The question here is which of 12 crystals of four elements has a volume per atom of 10.7 Å³, within 0.3 Å³. We calculate the volume per atom one candidate at a time, with PBE+U in VASP 6.6.1. The table below lists the mean atomic mass of each candidate, which is already known.

```
candidate    structure  mean atomic mass (u)
Ba2CaCr2O7        Cmcm                 44.23
Mn3Cr4O6F6       I-43m                 30.67
Cs4CrSbO5           Cm                 71.40
Mn8ZnCo3O16      P-4m2                 33.49
LaTbFeO4        Cmc2_1                 59.67
TiNiBiO5           P-1                 49.44
FeCo3Ni8O16        R3m                 34.22
CsNiSiO4          P31c                 40.53
Li2VOF5           P3_1                 19.53
MnFeSbO6        P4_2nm                 36.50
EuZrGeO5           P-1                 49.48
Li2FeO2F         P-3m1                 20.12
```

Earlier results for crystals of four elements show that those with a higher mean atomic mass mostly have a larger volume per atom. This guides which candidate to try next.

1. To begin, we calculate Ba2CaCr2O7 and obtain 13.5 Å³.
2. Above target. Going to a lower mean atomic mass, we calculate MnFeSbO6 (36.50 u) and get 10.9 Å³.

This crystal meets the target within the tolerance. The search took two runs in total.